We determine the biaxial strain in the (001) plane at which the minimum direct gap of Y3TaO7 (Cmcm) reaches 3.545 eV, within 0.005 eV, using PBE calculations in GPAW 26.7.0. Calculations are available only at -2, -1, 0, +1 and +2 %.

Starting at 0 %, we obtain 3.600 eV.

The result lies above the target. To establish the direction, a second run at -1 % is needed, and it gives 3.625 eV.

Drawing a straight line through the last two results gives about +2.2 % for the target. At +2 %, the nearest setting available, the result is 3.547 eV.

The target of 3.545 eV is thus met within the tolerance, and the search stops here.

For reference, the table gives all runs in the sequence in which they were performed.

```
strain (%)	minimum direct gap (eV)
0	3.600
-1	3.625
2	3.547
```